Calculations with PET-OMat-S, done in UPET 0.3.1, are used to find the thickness of a film with (100) faces at which the surface energy of TaMnSi4 (C2/m) comes to 1.358 J/m², within a tolerance of 0.002 J/m². For reference, the available settings are 3.9, 7.8, 11.7 and 15.6 Å, and no others.

Starting at 7.8 Å, the calculation gives 1.363 J/m². Since the result is too high and the direction is not yet known, the next run is at 3.9 Å. It yields 1.723 J/m². That step led in the wrong direction. At 11.7 Å, on the opposite side, the result is 1.357 J/m². This lies within the tolerance, so the search ends after three runs.